The question is which thickness of a film with (10-10) faces brings the minimum direct gap of ZnS (wurtzite) to 2.280 eV, within 0.008 eV. It is answered with PBEsol in VASP. The data set covers 6.6, 9.8, 13.1 and 16.4 Å and no other settings.

We start at 6.6 Å. This gives 2.376 eV.

The first result, from an end setting, was too high. Settings on one side are all that is left. We try 9.8 Å next. The result is 2.281 eV.

Result: 9.8 Å, with 2.281 eV. This meets the target. The search used two runs.